We now seek, among 12 crystals that contain selenium, a crystal with a mean nearest-neighbour distance of 2.903 Å, allowing 0.020 Å. The mean nearest-neighbour distance is obtained with vdW-DF-C09 in SIESTA for one candidate after another.

The mean atomic mass is already known for all candidates. It is listed in the following table.

```
candidate,structure,mean atomic mass (u)
Al2TeSe,R3m,65
GeBi2Te2Se2,R3m,129
GaSe,zinc blende,74
AlGaCu2Se4,I-4,67
NiSnP2Se6,C2,71
Ga2Se3,P-3m1,75
ScSb3Te5Se,Pm,113
Hg2SeS,Cm,128
GaSbTeSe2,C2/m,95
TiSn2TeSeS4,Cm,69
GaInSe2,R-3m,86
ZrSeS,P3m1,67
```

Among crystals that contain selenium, a higher mean atomic mass has mostly gone together with a larger mean nearest-neighbour distance in earlier results, and the search makes use of this. We begin with GaSe and obtain 2.668 Å. Too low. Following the rule of thumb, we choose ScSb3Te5Se, whose mean atomic mass of 113 u is higher, and find 2.904 Å. Since the result is within the tolerance, the search has found its crystal.